# A target substitution energy among point defects in crystals that contain silicon

The task is to find, among 12 point defects in crystals that contain silicon, one whose substitution energy is 1.359 eV, within 0.100 eV. Candidates are calculated one after another with PET-OMat-S in UPET.

Earlier calculations give the following values of change in volume per atom for the candidates:

```
candidate	crystal structure	defect	change in volume (%)
ZrSiS	P4/nmm	As-doped, cell of 24 atoms	0.59
Si3GeC2	P3m1	Bi-doped, cell of 24 atoms	3.93
NbSi2	I4/mmm	Re-doped, cell of 27 atoms	-1.54
CoNi2Si6	P-3m1	As-doped, cell of 36 atoms	1.24
Hf2TiVSi4	Pm	Sc-doped, cell of 32 atoms	1.75
Si3C	P-4m2	Ga-doped, +1.2% biaxial strain in the (001) plane, cell of 32 atoms	1.12
Si6GeC5	Cm	S-doped, cell of 36 atoms	3.48
SiGe3	P-4m2	In-doped, cell of 64 atoms	1.06
MgZnSiO4	I2_12_12_1	In-doped, cell of 28 atoms	3.73
SrAl2Si2	P-3m1	Pb-doped, cell of 30 atoms	2.48
CoCuSi4	R-3m	Pd-doped, cell of 24 atoms	1.22
SiC7	P-42m	H-doped, +0.8% biaxial strain in the (001) plane, cell of 32 atoms	-1.11
```

Among point defects in crystals that contain silicon, a larger change in volume per atom has mostly gone with a higher substitution energy in earlier results, and this guides which candidate we try.

1. For Ga-doped Si3C, the first crystal calculated, the substitution energy is 0.577 eV.
2. That's too low, so next is a crystal with a larger change in volume per atom: Pb-doped SrAl2Si2, at 2.48 %. It gives 1.318 eV.

The value is within the tolerance, so the search ends with this crystal after two runs.